The task is to find which of 13 crystals that contain sulfur has a mean nearest-neighbour distance of 1.457 Å, to within 0.010 Å. Calculations with optB88-vdW in CP2K give the mean nearest-neighbour distance of one candidate at a time. We already know the mean atomic mass of every candidate and list it below.

\begin{tabular}{lr}
\hline
candidate & mean atomic mass (u) \\
\hline
SO2 (Aea2) & 21 \\
SrBiS2F (P4/nmm) & 76 \\
In2CdS4 (spinel) & 67 \\
NbS (NiAs type) & 62 \\
GaInAg2S4 (I-4) & 66 \\
GeSeS (P2/m) & 61 \\
Ge3PbSe2S2 (Imm2) & 81 \\
Cu2ZnSnS4 (I-42m) & 55 \\
ReWS4 (Pm) & 83 \\
SnSeS (P3m1) & 77 \\
Sn2TeS (P4/mmm) & 99 \\
NbMoSe2S2 (Pm) & 68 \\
V2NiS4 (C2/m) & 41 \\
\hline
\end{tabular}

The choice follows a trend from earlier results for crystals that contain sulfur: those with a higher mean atomic mass mostly have a larger mean nearest-neighbour distance.

First in line is ReWS4, with a calculated mean nearest-neighbour distance of 2.418 Å. Since the value is too high, the search moves to V2NiS4, whose mean atomic mass is lower at 41 u. Its result is 2.333 Å. To bring the result down, the next candidate is SO2, whose mean atomic mass of 21 u is lower. It gives 1.459 Å. This crystal is the one the search looks for, so the search ends.